Selecting from crystals that contain sulfur by Debye temperature

Problem: which of the 12 crystals that contain sulfur has a Debye temperature of 440.53 K, to within 10.00 K? The Debye temperature is calculated with PET-OMat-S+D3(BJ) in UPET, one candidate at a time.

Earlier calculations give the mean nearest-neighbour distance of each candidate, listed below.

| candidate | structure | mean nearest-neighbour distance (Å) |
|---|---|---|
| AlGaIn2S6 | R3 | 2.4184 |
| Cd2TeS | I-42d | 2.6204 |
| Mg5ZnHg2Se4S4 | P1 | 2.4547 |
| Al4SeC2S | I-4 | 2.0739 |
| Y2ZnS4 | spinel | 2.4743 |
| Cd4Te2SeS | P-42m | 2.6468 |
| Cd8TeSe6S | F-43m | 2.6304 |
| AlInS3 | R3c | 2.4174 |
| Cd6TeS5 | P31m | 2.5602 |
| CdS | wurtzite | 2.5390 |
| ZrSO | P2_13 | 2.2535 |
| Na3SbS3 | R3c | 2.6176 |

For crystals that contain sulfur, earlier results show the Debye temperature is mostly lower where the mean nearest-neighbour distance is larger. That points the way.

First, AlGaIn2S6: 310.42 K. Too low. We therefore take AlInS3, whose mean nearest-neighbour distance is smaller (2.4174 Å), and obtain 356.61 K. The value is too low. Moving to a smaller mean nearest-neighbour distance, ZrSO (2.2535 Å) gives 434.52 K. That is close enough to the target, so this crystal is the answer.